The aim is to find, among 11 crystals that contain boron, one with a formation energy of −1.28 eV/atom, within 0.09 eV/atom. Candidates are calculated one by one with PET-MAD-S 1.6+D3(BJ) in UPET. Previously calculated volume per atom for each candidate:

```
candidate	structure	volume per atom (Å³)
AgBF4	Cmcm	13.1
AlB7N8	Cmm2	9.6
In6BAs7	R3m	26.0
GaB5P2N4	Amm2	11.8
AlIn2BP4	Cm	20.3
Al2BP2N	P3m1	13.9
AlB7N8	Cm	9.5
Al4B4SbAs3N4	P-6m2	16.4
AlGa2BN4	Amm2	9.6
ScAl2BN4	Cm	9.0
RbAgB2F8	Amm2	15.3
```

In earlier results for crystals that contain boron, the formation energy is mostly higher when the volume per atom is larger. This is used to choose the next candidate.

The search starts with GaB5P2N4, which gives −0.37 eV/atom.

Too high. The next choice is ScAl2BN4, whose volume per atom is smaller at 9.0 Å³. It yields −1.42 eV/atom.

The straight line through the last two results reaches the target at a volume per atom of about 9.4 Å³, and AlB7N8 (Cm) (9.5 Å³) is closest among those left. It gives −1.26 eV/atom.

This is the crystal that was looked for, after three runs.